Selecting one of the crystals of the CdI2 type by its lattice parameter a

I want to find which of the 15 crystals of the CdI2 type reaches a lattice parameter a of 3.3419 Å, within 0.0400 Å. To answer this I calculate one candidate at a time with rev-vdW-DF2 in VASP. The mean atomic mass of each candidate is known in advance, as listed here.

```
candidate  mean atomic mass (u)
MnI2                        103
IrRu2                       131
PtO2                         76
ZrSe2                        83
SiSe2                        62
CoI2                        104
CrS2                         39
FeBr2                        72
SnTe2                       125
NbS2                         52
CuBr2                        74
HfS2                         81
PdS2                         57
HfTe2                       145
FeTe2                       104
```

My choice follows a trend from earlier results for crystals of the CdI2 type: a higher mean atomic mass mostly means a larger lattice parameter a.

Starting with CoI2, I obtain a lattice parameter a of 3.8480 Å.

Above the target, so next comes SiSe2, whose mean atomic mass is lower at 62 u. It gives 3.5027 Å.

A straight line through the last two results puts the target at a mean atomic mass of about 42 u. Of the remaining candidates, CrS2 comes nearest (39 u), and it gives 3.3095 Å.

I stopped after three runs, since CrS2 gives 3.3095 Å and so meets the target.